Selection of crystals that contain arsenic by estimated Vickers hardness

Among 13 crystals that contain arsenic, one is sought whose estimated Vickers hardness equals 4.0 GPa, to within 0.1 GPa. Candidates are calculated one after another with PET-OMat-S, using UPET 0.3.1. The formation energies of the candidates are known from previous calculations and are given below.

```
candidate,structure,formation energy (eV/atom)
Al2GaSb2As,Imm2,-0.22
Al3Ga2InAs5P,Cm,-0.39
Al4GaAs5,R3m,-0.45
Ga3In2SbAs4,Cm,-0.24
Ga3In2As3P2,Cm,-0.30
In4SbAs2P,Pmm2,-0.19
Al2BAsP2,I-4m2,-0.25
In2B2AsP3,Pm,0.22
AlGa3InSb4As,Cm,-0.17
Al5As2P3,Cm,-0.57
AlIn4As4P,Imm2,-0.28
In4SbAs3,P-43m,-0.19
GaIn2As2N,Cm,-0.13
```

In crystals that contain arsenic, a higher formation energy has usually been associated with a lower estimated Vickers hardness. This observation, limited to crystals that contain arsenic, guides the order in which candidates are examined. The initial candidate, Al4GaAs5, gives a value of 6.0 GPa. The value lies above the target. The next candidate is therefore AlGa3InSb4As, with a higher formation energy of −0.17 eV/atom, and its calculation yields 4.0 GPa. The value lies within the tolerance of the target, and the crystal sought has been identified after two runs.